### Search over biaxial strain in the (0001) plane for a given minimum direct gap in MoS2 (P6_3/mmc)

Calculations with GLLB-SC in GPAW serve to determine the biaxial strain in the (0001) plane at which MoS2 (P6_3/mmc) reaches a minimum direct gap of 2.16 eV, within 0.01 eV. All calculations start from structures relaxed with PBE+D3(BJ). Calculations can be carried out only at the following settings: -1.5, -1, -0.5 and 0 %.

At 0 %, the first run gives 2.03 eV.

With the first run at the end of the available range and its result too low, all remaining candidates lie on one side. −1 % is tried next and gives 2.16 eV.

That result lies within the tolerance, so the search stops here after two runs.